## How the number of layers changes the electron affinity of MoSeS (Pnma)

The target is an electron affinity of 4.09 eV for MoSeS (Pnma). A deviation of up to 0.01 eV is acceptable. We change the number of layers and calculate with LDA in CP2K. Before these calculations, the structures were relaxed. The method used for that step was r2SCAN+D3(BJ). Keep in mind that only a few settings are available. They are 1, 2, 3 and 4 layers.

At 2 layers, the first calculation yields 4.14 eV.

This value is too high. One run does not tell us which way to go. So we make a second run at 1 layer, which gives 4.09 eV.

The result is close enough to the target of 4.09 eV. We can stop the search now.